For Mg3Zn5O8 (Pm), the share of Mg replaced by Cd was sought at which the volume per atom equalled 12.831 Å³ to within 0.080 Å³. All runs used PBEsol in VASP 6.6.1. No runs could be made outside the settings 0, 33.3, 66.7 and 100 %.

The starting point was 100 %. The result was 13.371 Å³. Since the first run was already at the limit of the range and gave too high a value, the remaining settings all lay in one direction. 33.3 % was selected next. Result: 12.355 Å³. A straight line through the last two runs reached the target at about 65 %. The nearest available setting was 66.7 %, which gave 12.837 Å³. This satisfied the target value, 12.831 Å³, within the tolerance. The search was stopped after three runs.